Finding the pressure that gives Si3Sn (P3m1) a chosen lattice parameter a

What pressure gives Si3Sn (P3m1) a lattice parameter a of 3.9955 Å, within 0.0030 Å? r2SCAN calculations in VASP 6.6.1 provide the answer. Calculations are available only at 0, 1, 2 and 3 GPa.

The first result, at 0 GPa, is 4.0293 Å. So far the result is too high, and pressure usually shortens the lattice parameters. The search therefore continues with 1 GPa, giving 4.0114 Å. By a straight line through the last two points the target lies at about 1.9 GPa. The run at 2 GPa, nearest to it, gives 3.9945 Å. The result is within the tolerance, and no further run is needed.

Below, each run appears in the order in which it was made.

| pressure (GPa) | a (Å) |
|---|---|
| 0 | 4.0293 |
| 1 | 4.0114 |
| 2 | 3.9945 |